My goal was an in-plane stress of -1.6 GPa for Al3In2P5 (Imm2), within 0.3 GPa, by adjusting the biaxial strain in the (100) plane. I did the calculations in UPET at the PET-OMAD-S+D3(BJ) level. Of all the settings, only -2, -1, +1 and +2 % are open to me for runs.

Starting at +2 %, I got a value of 2.9 GPa.

The value so far was too high. Since more stretching needs more tensile stress, I knew which side to go to, and the next run at -1 % gave -1.5 GPa. This is close enough to -1.6 GPa, and the search ended with that run.